I tried to identify which of 10 films with (010) faces that contain germanium has a density of states near the Fermi level matching 0.454 states/eV per atom within 0.010 states/eV per atom. For this I ran LDA calculations in GPAW, one candidate at a time. The following table shows the mean nearest-neighbour distance of the candidates, as known from earlier calculations.

| candidate | crystal structure | film | mean nearest-neighbour distance (Å) |
|---|---|---|---|
| W3Si4Ge2(010) | C2/m | 9.1 Å | 2.51 |
| NiPdSiGe(010) | Pmn2_1 | 11.1 Å | 2.34 |
| Ti2Si2GeC(010) | – | 8 Å, C at the surface | 2.33 |
| TiTaGe2(010) | Amm2 | 4.5 Å | 2.57 |
| NiPtGe2(010) | Pmc2_1 | 11.9 Å | 2.37 |
| NiGe(010) | Pnma | 3.4 Å | 2.33 |
| TiSiGe(010) | Fdd2 | 10.7 Å | 2.55 |
| Si4GeC(010) | Imm2 | 5.4 Å | 2.12 |
| TaSiGe(010) | Fdd2 | 4.4 Å | 2.53 |
| Ti2Si2GeSn(010) | – | 8 Å, Sn at the surface | 2.54 |

Since earlier results for films with (010) faces that contain germanium show that a larger mean nearest-neighbour distance mostly means a higher density of states near the Fermi level, I used the mean nearest-neighbour distance to decide where to look next.

1. The search started with Ti2Si2GeC(010), whose density of states near the Fermi level turned out to be 0.525 states/eV per atom.
2. Since the result was above the target, I moved to a smaller mean nearest-neighbour distance and tried Si4GeC(010) (2.12 Å), which gave 0.452 states/eV per atom.

I took this crystal as the answer, having made two runs.